The aim here is a density of 8.951 g/cm³ for PbSe (rock salt), to within 0.010 g/cm³, by adjusting the strain along [001] under uniaxial stress. Each trial is a calculation with LDA in CP2K. Only the following settings can be computed: -3, -2, -1 and 0 %.

Starting at 0 %, the calculation returns 8.787 g/cm³. The value so far is too low. Since stretching a crystal usually lowers its density, the next setting to try is -1 %, on the side this points to. It gives 8.868 g/cm³. Drawing a straight line through the two most recent results points to about -2.0 %. We take the closest setting, -2 %, and get 8.949 g/cm³. The target of 8.951 g/cm³ has now been reached closely enough, and the search finishes after three runs.

For reference, all the runs mentioned so far are collected here in the order they were made.

| strain (%) | density (g/cm³) |
|---|---|
| 0 | 8.787 |
| -1 | 8.868 |
| -2 | 8.949 |